For Na2S (antifluorite), which biaxial strain in the (001) plane brings the band gap to 4.259 eV, within 0.010 eV? Each trial is a G0W0@PBE calculation in VASP. Structure relaxation was done separately, with PBEsol. The available settings are -2, -1, 0, +1 and +2 %. There are no runs at any other setting.

The first run is at 0 % and gives 4.217 eV.

-1 % next, since the result is too low and a single run shows no direction. It gives 4.261 eV.

That meets the target of 4.259 eV within the tolerance, which ends the search.

Exactly 4.259 eV lies at about -0.95 %, interpolated between runs.